The pressure at which the lattice parameter a of ZrTa2NbSi4 (Pmmm) reaches 3.61 Å, within 0.01 Å, is sought. It is determined by calculations with PBEsol in VASP. No settings other than 0, 3, 6 and 9 GPa are available for runs.

A first calculation is made at 3 GPa, with the result 3.59 Å.

Because pressure usually shortens the lattice parameters, a value that is too low indicates on which side the search should continue. Accordingly, 0 GPa is tried next, and 3.61 Å is obtained. The target of 3.61 Å is thus reached within the tolerance, and the search ends here.